## A search by density of states near the Fermi level among films with (100) faces that contain molybdenum

Calculations with PBEsol in SIESTA, one candidate at a time, should find which of 10 films with (100) faces that contain molybdenum has a density of states near the Fermi level of 0.734 states/eV per atom within 0.010 states/eV per atom.

For each candidate, the mean nearest-neighbour distance is already known from earlier calculations:

<table>
<tr><th>candidate</th><th>crystal structure</th><th>film</th><th>mean nearest-neighbour distance (Å)</th></tr>
<tr><td>NbW2Mo2(100)</td><td>–</td><td>13 Å, Nb at the surface</td><td>2.671</td></tr>
<tr><td>W4Mo(100)</td><td>–</td><td>13 Å, W at the surface</td><td>2.626</td></tr>
<tr><td>W2Mo3(100)</td><td>–</td><td>13 Å, Mo at the surface</td><td>2.622</td></tr>
<tr><td>NiRuMo(100)</td><td>C2/m</td><td>9.3 Å</td><td>2.489</td></tr>
<tr><td>NbW3Mo(100)</td><td>–</td><td>13 Å, Nb at the surface</td><td>2.673</td></tr>
<tr><td>CoW3Mo(100)</td><td>–</td><td>13 Å, Co at the surface</td><td>2.521</td></tr>
<tr><td>CoW2Mo2(100)</td><td>–</td><td>13 Å, Co at the surface</td><td>2.515</td></tr>
<tr><td>NbMo(100)</td><td>P2/m</td><td>9.3 Å</td><td>2.619</td></tr>
<tr><td>TaWMo(100)</td><td>Fmm2</td><td>8.0 Å</td><td>2.608</td></tr>
<tr><td>RuW3Mo(100)</td><td>–</td><td>13 Å, Ru at the surface</td><td>2.604</td></tr>
</table>

The choice follows a trend from earlier results for films with (100) faces that contain molybdenum: those with a larger mean nearest-neighbour distance mostly have a lower density of states near the Fermi level. Starting with NiRuMo(100), we find a density of states near the Fermi level of 1.026 states/eV per atom. The result lies above the target. We therefore turn to W4Mo(100), whose mean nearest-neighbour distance of 2.626 Å is larger, and obtain 0.731 states/eV per atom. This crystal is therefore the one the search looks for.